## Crystals of four elements: locating a crystal with a prescribed density

We searched 15 crystals of four elements for a crystal whose density equals 5.293 g/cm³ to within 0.100 g/cm³, calculating one candidate at a time with PBE+D3 in CP2K. The mean atomic mass was already known for every candidate and is listed below.

| candidate | structure | mean atomic mass (u) |
|---|---|---|
| KNaAgI3 | Pmm2 | 91.8 |
| Zn2Hg2SeS3 | P3m1 | 88.4 |
| La2LuAlO6 | C2/m | 57.6 |
| CaGaGeH | P3m1 | 45.9 |
| Bi4AsTe4I | C2/m | 154.8 |
| Zn3CdHg2Se6 | Cm | 98.6 |
| AlInCu2Se4 | I-4 | 73.1 |
| BaSr3Hg2Bi4 | Cm | 163.7 |
| GaIn2AsP2 | I-4m2 | 72.7 |
| AlIn2AsN2 | P3m1 | 59.9 |
| Hg3TeSeS | P3m1 | 140.1 |
| Ga2InSbAs2 | P3m1 | 87.6 |
| NaLaPI | P4/mmm | 79.9 |
| Sb6Te4Se3S2 | Cm | 102.8 |
| Al3GaAs2N2 | R3m | 41.1 |

Earlier results for crystals of four elements had shown a tendency for those with a higher mean atomic mass to have a higher density as well, and the search made use of this. A first calculation for Sb6Te4Se3S2 yielded a density of 5.825 g/cm³. The value was above the target. A crystal with a lower mean atomic mass, Ga2InSbAs2 at 87.6 u, was calculated next and yielded 5.292 g/cm³. This value agreed with the target of 5.293 g/cm³ within the tolerance, and the crystal was taken as the one sought.